The target is a band gap of 0.9 eV, within 0.1 eV. The candidates are 9 crystals of space group R3m that contain sulfur. Each run uses HSE06 in the unnamed plane-wave code on one candidate. Atomic positions and cells were relaxed beforehand with r2SCAN.

The candidates and their known mean atomic mass are listed below.

```json
[
  {"candidate": "AgCSN", "mean atomic mass (u)": 41},
  {"candidate": "Cd5Te2SeS2", "mean atomic mass (u)": 96},
  {"candidate": "CuCSN", "mean atomic mass (u)": 30},
  {"candidate": "Hg5Se4S", "mean atomic mass (u)": 135},
  {"candidate": "Cd2TeS", "mean atomic mass (u)": 96},
  {"candidate": "AuCSN", "mean atomic mass (u)": 64},
  {"candidate": "AgGePS", "mean atomic mass (u)": 61},
  {"candidate": "Zn5Cd2S7", "mean atomic mass (u)": 55},
  {"candidate": "Ga4CdBi4S", "mean atomic mass (u)": 126}
]
```

For crystals of space group R3m that contain sulfur, earlier results link mean atomic mass and band gap. A higher value of one mostly comes with a lower value of the other. The choice of candidates follows this. The first run is for Zn5Cd2S7. It gives 2.6 eV. The value is above the target. The next candidate should have a higher mean atomic mass. Cd5Te2SeS2 has 96 u, and it gives 0.9 eV. The result matches the target of 0.9 eV within the tolerance. The search ends with this crystal.